### Tuning the mean nearest-neighbour distance of GaN (wurtzite) by shear strain between [11-20] and [0001]

For GaN (wurtzite) I looked for the shear strain between [11-20] and [0001] that gives a mean nearest-neighbour distance of 1.961 Å, accepting a deviation of up to 0.001 Å. The calculations were done with PET-OMat-S in UPET. I can run the calculation at 0, +1.5, +3 and +4.5 % and at no other setting.

The first run, at 0 %, gives 1.967 Å.

The first run was at the end of the setting range, and its value was too high. With only one direction left, I moved to +1.5 %, which gave 1.964 Å.

From the last two runs, a linear estimate points to about +3.0 %, so I chose +3 % as the nearest available setting. It gives 1.961 Å.

This is close enough to the target of 1.961 Å, and the search ends after three runs.